ZnTe (P6_422): setting the density by biaxial strain in the (10-10) plane

The question is which biaxial strain in the (10-10) plane brings the density of ZnTe (P6_422) to 6.24 g/cm³, within 0.01 g/cm³. Calculations with MACE-MPA-0 in MACE answer it. Runs are possible only at -3, -2, -1 and 0 %.

Starting at −2 % yields 6.16 g/cm³.

So far the result is too low. Since stretching a crystal usually lowers its density, the next setting is −3 %. It gave 6.23 g/cm³. The result lies within the tolerance. No further runs are needed.